Finding the right share of Zn replaced by Mg for a chosen mean nearest-neighbour distance in Zn4CoO5 (Immm)

For Zn4CoO5 (Immm), the aim is a mean nearest-neighbour distance of 2.119 Å, within 0.002 Å. The question is what share of Zn replaced by Mg gets there, and PBE calculations in VASP answer it. The calculations can only be run at a fixed set of settings: 0, 25, 50, 75 and 100 %.

At 50 %, the starting point, the result is 2.129 Å. Too high, then. To learn which way the value moves, a second calculation at 25 % follows, and it yields 2.139 Å. A straight line through the last two runs reaches the target at about 75 %. The nearest available setting is 75 %, which gives 2.120 Å. That meets the target within the tolerance, so no further runs are needed.

Laid out in order, the runs described above look like this.

```
share replaced (%)	mean nearest-neighbour distance (Å)
50	2.129
25	2.139
75	2.120
```